## Matching a wanted electron affinity within a set of films with (010) faces

This search looks among 10 films with (010) faces for one with an electron affinity of 4.92 eV, within 0.10 eV. Candidates are calculated one by one with r2SCAN+rVV10 in VASP. Relaxation of the structures was done earlier, with PBEsol.

The band gap of every candidate is known from earlier calculations. We list them below.

| candidate | crystal structure | film | band gap (eV) |
|---|---|---|---|
| ScTaO4(010) | P2/c | 11.4 Å | 4.5 |
| ZrHfO4(010) | P2_1/m | 7.1 Å | 4.0 |
| SiGeO4(010) | Cmmm | 15.3 Å | 2.7 |
| BaSnS2(010) | – | 12 Å, Ba at the surface | 2.1 |
| CsI3(010) | Pnma | 10.2 Å | 2.0 |
| Ge4SnTe5(010) | Cm | 4.2 Å | 0.5 |
| V2O5(010) | – | 12 Å, O at the surface | 1.5 |
| Na2LiN3O6(010) | Imm2 | 5.1 Å | 2.8 |
| CaMgSi(010) | – | 9 Å, Mg at the surface | 0.5 |
| Cu2SnS3(010) | Cc | 17.2 Å | 0.2 |

For films with (010) faces, earlier results link the band gap and the electron affinity. A larger band gap mostly means a smaller electron affinity. The choice of candidates follows this rule.

The search begins with ZrHfO4(010). Its electron affinity is 2.11 eV. This is under the target. Next is Ge4SnTe5(010), with a smaller band gap of 0.5 eV. The result is 3.98 eV. The result is below the target. The next choice is Cu2SnS3(010), with a smaller band gap of 0.2 eV. It gives 4.90 eV. This crystal is the one we looked for. The search ends here.